How the biaxial strain in its plane controls the film height of W3Se2S4 (single layer)

For W3Se2S4 (single layer), the film height depends on the biaxial strain in its plane. The aim is a film height of 3.28 Å, within 0.01 Å. We calculate it with PBEsol in CP2K. The choice of setting is limited. A run can be made at 0, +1.5, +3 and +4.5 % only.

The first run, at +4.5 %, gives 3.22 Å. The value from the first run is too low. That run used the outermost setting, so nothing lies further in that direction. We therefore turn to +3 %, and obtain 3.25 Å. A straight line through the two latest results suggests about +1.5 %. Since +1.5 % is the nearest setting, we run there. It gives 3.28 Å. This lies within the tolerance of the target, so the search ends.